Among 16 crystals that contain germanium, we look for one with a minimum direct gap of 0.9 eV, to within 0.2 eV. Each candidate is calculated in turn, with r2SCAN in the unnamed code. The geometries come from an earlier relaxation with PBE. For each candidate we already know the mean atomic mass, shown in the table below.

```
candidate	mean atomic mass (u)
K2Au2GeSe4 (Fddd)	95.6
In4SiGe3O14 (R-3m)	42.2
Sc2SiGeO7 (Cm)	27.5
ZrHfSiGeO8 (Cm)	41.5
Mg3CdGe4O8 (Pm)	37.7
GeSnO4 (P2_1)	42.6
GeSnTeSe (R3m)	99.5
Sc2GeTe2S2 (I-4m2)	68.8
Si3Ge3N8 (Imm2)	29.6
Zn4SiGeO8 (I-4)	35.0
Hf3Ge3N8 (R3)	61.8
Ge5SnN8 (Pm)	42.4
GeSn2Te2Se (P3m1)	107.4
GeSe2O6 (P2_1/c)	36.3
Sc2Ge2Te5 (Cm)	97.0
Y2SiGeO7 (Cm)	35.5
```

For crystals that contain germanium, earlier results suggest a simple rule: a higher mean atomic mass mostly means a smaller minimum direct gap. We follow it here.

1. The first candidate is Si3Ge3N8, and its minimum direct gap comes out as 2.6 eV.
2. Above the target, so we choose Hf3Ge3N8, whose mean atomic mass of 61.8 u is higher, and obtain 1.6 eV.
3. Since the result is above the target, we pick Sc2GeTe2S2, with a higher mean atomic mass of 68.8 u. Result: 0.9 eV.

That is within the tolerance, so the search is over.